The effective electron mass of crystals of three elements and the choice of a crystal

An effective electron mass of 0.202 mₑ, within 0.050 mₑ, is sought among 17 crystals of three elements, calculating the candidates one by one with mBJ in VASP. The calculations start from structures relaxed earlier with PBE. The following table gives, for each candidate, the minimum direct gap obtained in earlier calculations.

```
candidate          minimum direct gap (eV)
MgBeO2 (P3m1)                         5.93
TaSbO5 (I4mm)                         3.36
ZnCd3Te4 (P-43m)                      1.80
TaNbN2 (Imm2)                         0.86
Zn5Te3Se2 (I-4m2)                     2.17
LiAgF2 (P3m1)                         3.73
Hf2GeO6 (C2)                          7.09
Cd2B2O5 (P-1)                         4.71
HfSnO4 (P2/c)                         4.81
BaSrF4 (P4/mmm)                       9.69
Hf3Ge3N8 (Imm2)                       2.03
ZnAg2O2 (P2_1/c)                      0.55
LiAg3I4 (C2/m)                        2.51
HgPbSe2 (P3m1)                        1.21
ScInN2 (C2/m)                         2.97
AlAuS2 (P6_3/mmc)                     2.60
Li2HfO3 (C2/c)                        6.07
```

In crystals of three elements, as earlier results show, the effective electron mass mostly rises with the minimum direct gap, being larger where the minimum direct gap is larger, and the choice follows this.

1. The first candidate is HfSnO4, with an effective electron mass of 0.619 mₑ.
2. Since the result lies above the target, the next candidate should have a smaller minimum direct gap. The choice is LiAg3I4 (2.51 eV), giving 0.415 mₑ.
3. Since the result is too high, HgPbSe2 is taken next, with its smaller minimum direct gap of 1.21 eV. It gives 0.218 mₑ.

With this value inside the tolerance, the search is complete after three runs.